**The biaxial strain in the (001) plane that gives Mg3Zn2O5 (C2/m) a chosen strain normal to the plane**

Runs with PBE+D4 in CP2K search for the biaxial strain in the (001) plane that brings the strain normal to the plane of Mg3Zn2O5 (C2/m) to -1.212 %, within 0.100 %. The available settings are -1.6, -0.8, +0.8 and +1.6 %, and nothing in between can be run.

A first calculation at -1.6 % returns 1.219 %. Current value: too high. It is known that a crystal that is stretched in a plane usually gets thinner across it. Accordingly, +0.8 % comes next and gives -0.593 %. Drawing a straight line through the last two results puts the target at about +1.62 %. The run at +1.6 %, the nearest setting, gives -1.156 %. That is within the tolerance of the target, so the search ends.